The task is to find the biaxial strain in its plane that brings the mean nearest-neighbour distance of Sb2S3 (single layer) to 2.7055 Å within 0.0009 Å. I use SCAN in GPAW for each run. I can only carry out calculations at -1, -0.5, 0, +0.5 and +1 % and at no other setting.

A first run at +0.5 % yields 2.7145 Å. -0.5 % is the next setting I try, because the value is too high and stretching a crystal usually moves its atoms apart. It yields 2.7054 Å. That is close enough to the target of 2.7055 Å, and I stop.